This report tracks a search among 10 crystals that contain niobium for a formation energy of −0.4144 eV/atom within 0.0900 eV/atom, using PBE in GPAW, one candidate per run. The table lists the mean nearest-neighbour distance of each candidate as obtained in earlier calculations.

```
candidate,structure,mean nearest-neighbour distance (Å)
ZrTaNbN3,Imm2,2.2082
Ba2NbBiO6,P4/mmm,2.2653
LaNbSi2O8,I-4m2,1.7624
NbP,P6_3/mmc,2.4506
NbMo,CsCl type,2.7925
NbGe2B,R3m,2.3959
TaNbMo2,Heusler,2.7957
Na4NbSbAs4,I222,2.7125
Nb5P6,P6_3/mcm,2.5084
NbTeO,Cmmm,2.3144
```

For crystals that contain niobium, earlier results link a larger mean nearest-neighbour distance mostly to a higher formation energy. The next candidate is chosen accordingly. Starting with NbP, we obtain a formation energy of −0.5976 eV/atom. Since the value is too low, we pick Nb5P6, whose mean nearest-neighbour distance is larger at 2.5084 Å. The result is −0.7111 eV/atom. The result for Nb5P6 runs against the rule of thumb, showing that mean nearest-neighbour distance is not the only factor. We continue. Since the value is too low, we pick Na4NbSbAs4, whose mean nearest-neighbour distance is larger at 2.7125 Å. The result is −0.3523 eV/atom. This crystal fits the target within tolerance, so the search stops here.